Searching crystals of space group P2/m for a wanted value of maximum lasting d-shell moment

The target was a maximum lasting d-shell moment of 0.90 μB, with a tolerance of 0.09 μB, and the candidates were 12 crystals of space group P2/m. Each run used PBEsol+DMFT in w2dynamics and covered a single candidate. The calculations started from structures that had been relaxed with PBEsol. The DMFT results are for the paramagnetic state at 600 K. Each candidate's maximum instantaneous d-shell moment had been calculated earlier. The values were as follows.

| candidate | max. instantaneous moment of a d shell (μB) |
|---|---|
| Co3Ni5 | 1.69 |
| Ti2NbCo4Ag | 1.75 |
| Co3Ni2Cu3 | 1.71 |
| Mn2FeNi | 2.48 |
| Co3Ni4Pt | 1.71 |
| AlCo3Ni4 | 1.60 |
| Al4Co3Ni2Ru3 | 1.46 |
| Co3Cu5 | 1.65 |
| FeNiPt2 | 2.90 |
| FeNiPd2 | 2.97 |
| Co3Ni4Cu | 1.70 |
| Al7Co3Ni2Pt2 | 1.35 |

Among crystals of space group P2/m, earlier results showed that the maximum lasting d-shell moment was mostly larger where the maximum instantaneous d-shell moment was larger. The search followed this trend.

A first run was made for Co3Ni4Pt, giving 1.12 μB. Since the last result was too high, a candidate with a smaller maximum instantaneous d-shell moment was taken. For AlCo3Ni4 (1.60 μB), 0.87 μB was obtained. This crystal fell within the tolerance, so the search was complete after two runs.